### Finding a crystal with a given mean nearest-neighbour distance among crystals that contain silicon

Exercise: which of 10 crystals that contain silicon has a mean nearest-neighbour distance of 1.83 Å, within 0.03 Å? The mean nearest-neighbour distance is calculated with r2SCAN in the unnamed code, one candidate at a time.

The table lists the known mean atomic mass of each candidate.

```
candidate,structure,mean atomic mass (u)
Si4PbC5,P3m1,37.96
NiPtSi,I-4m2,93.95
W3Si,P4_2/nbc,144.90
CaLi2SiO4,I-42m,18.25
HfSi2O6,C2,36.74
AgSi2P3,Cm,42.83
W4Si7Ge,Amm2,83.72
Mg2SiSnN4,I-4,31.43
La2InSi,Amm2,105.18
Co3PdSi3Ge,Pm,55.01
```

What do earlier results tell us? For crystals that contain silicon, the mean nearest-neighbour distance is mostly larger when the mean atomic mass is higher. We pick candidates with this in mind. The search begins with W4Si7Ge, which gives 2.59 Å. This is too high. So we pick a crystal with a lower mean atomic mass: CaLi2SiO4, with 18.25 u. It gives 1.81 Å. This crystal is the one we were looking for.